The aim is to find, among 10 crystals that contain niobium, a crystal with an effective hole mass of 4.197 mₑ, allowing 0.050 mₑ. Calculations with LDA in VASP are done for one candidate after another.

Each candidate's band gap is known from earlier calculations. These values are shown below.

```
candidate           band gap (eV)
TaNbO5 (Pmn2_1)             1.954
Nb3Ga3N8 (P-6)              0.467
NbAlO4 (Cmmm)               1.391
Li2NbBiO6 (R-3)             1.606
NbAlPb2O6 (P4/mmm)          0.719
YNbSiGeS8 (I-4m2)           0.558
Nb3Al2GaN8 (Pm)             0.446
ScHf2NbO8 (Cmm2)            2.707
Nb2O5 (Pmmn)                1.987
Na2TaNbO6 (Amm2)            3.708
```

Earlier results give a useful pointer here: among crystals that contain niobium, those with a larger band gap tend, in most cases, to have a larger effective hole mass as well. The search starts with NbAlPb2O6, whose effective hole mass is found to be 0.424 mₑ. Being below the target, this result leads us to Na2TaNbO6, which has a larger band gap of 3.708 eV. The calculation returns 4.180 mₑ. The search thus ends with this crystal, which matches the target of 4.197 mₑ within the tolerance. In total it took two runs.